This search determines the pressure that gives ReWSe4 (P-6m2) a mean nearest-neighbour distance of 2.519 Å within 0.001 Å. Each run is a PBE+D3(BJ) calculation in GPAW. Only the following settings can be computed: 0, 1, 2 and 3 GPa.

The search begins at 2 GPa, which gives 2.522 Å.

The last result is too high. Given that pressure usually brings the atoms closer together, the search moves to 3 GPa. This setting yields 2.519 Å.

This run is within the tolerance. No further settings are tried.